Among 10 films with (100) faces, the workflow searches for one with an ionisation energy of 4.72 eV within 0.10 eV. The ionisation energy is obtained from HSE03 calculations in VASP 6.6.1, one candidate at a time. The calculations start from structures that were relaxed earlier with r2SCAN.

The following table gives the band gap of the candidates, as obtained in earlier calculations.

| candidate | crystal structure | film | band gap (eV) |
|---|---|---|---|
| Ga3Sb2As(100) | I-4m2 | 8.5 Å | 1.0 |
| Zn2AgBO4(100) | I-42m | 11.8 Å | 1.9 |
| Sn4PbSe5(100) | I4/mmm | 8.5 Å | 1.1 |
| In5Sb3P2(100) | Imm2 | 8.9 Å | 1.4 |
| Al2Ga3As5(100) | I-4m2 | 8.0 Å | 1.6 |
| GaIn2SbAs2(100) | Imm2 | 6.5 Å | 0.8 |
| Sc3InN4(100) | I4/mmm | 6.8 Å | 2.1 |
| Sc5InN6(100) | C2/m | 14.3 Å | 1.0 |
| Cd5Te4Se(100) | I-4m2 | 4.5 Å | 2.4 |
| ZrHfTi2O8(100) | Imm2 | 10.1 Å | 3.0 |

The choice of candidates is guided by earlier results for films with (100) faces: there, a larger band gap mostly comes with a higher ionisation energy.

The first crystal to be calculated is Sc5InN6(100), and the result is 3.77 eV.

Because the value is too low, the search turns to Al2Ga3As5(100), which has a larger band gap (1.6 eV). The calculation gives 5.45 eV.

The last two results, joined by a straight line, meet the target at a band gap of about 1.3 eV. Of the remaining crystals, In5Sb3P2(100) (1.4 eV) is closest. It gives 5.11 eV.

By a straight line through the two latest results, the target lies near a band gap of 1.2 eV. So next is Sn4PbSe5(100), at 1.1 eV: 4.71 eV.

The search is complete after four runs, because this crystal matches the target within the tolerance.